Mean nearest-neighbour distance of Sb2TeSe2 (R-3m) as a function of pressure

At which pressure does the mean nearest-neighbour distance of Sb2TeSe2 (R-3m) reach 2.9138 Å, within 0.0010 Å? Calculations with optB88-vdW in VASP are used to find out. The available settings are limited to 0, 0.5, 1 and 2 GPa.

At 1 GPa, the first result is 2.9085 Å. The value so far is too low. Since pressure usually brings the atoms closer together, the next run uses 0.5 GPa, which gives 2.9144 Å. The run at 0.5 GPa gives 2.9144 Å and meets the target. The search took two runs in total. For exactly 2.9138 Å, interpolating between the runs gives a setting of about 0.551 GPa.